We want the strain along [001] under uniaxial stress that brings the mean nearest-neighbour distance of Ba2HfPbO6 (P4/mmm) to 2.265 Å, give or take 0.001 Å. Calculations with r2SCAN, run in VASP, are used to find it. Only -2.4, -1.2, 0, +1.2 and +2.4 % are on offer as run settings.

We begin at -2.4 %, which gives 2.253 Å. Current result too low. Physically, stretching a crystal usually moves its atoms apart. That points towards -1.2 %, which returns 2.260 Å.

A straight line through the last two runs reaches the target at about -0.3 %. The nearest setting available is 0 %, which gives 2.265 Å. That is within the tolerance of the target, so the search stops here after three runs.

Full list of runs, earliest at the top:

```
strain (%)  mean nearest-neighbour distance (Å)
-2.4                                      2.253
-1.2                                      2.260
0                                         2.265
```